For SrO (rock salt), the aim is an in-plane stress of 1.6 GPa, within 0.3 GPa, and the biaxial strain in the (001) plane needed for it is sought through calculations with r2SCAN in the unnamed plane-wave code. Runs could be performed at -1.6, -0.8, +0.8 and +1.6 % and at no other settings.

Starting at +1.6 %, the value obtained is 3.0 GPa.
Here the value was too high, and more stretching needs more tensile stress. The next setting chosen on that basis was +0.8 %, giving 1.6 GPa.
Since this is within the tolerance of the target value, the search was complete after two runs.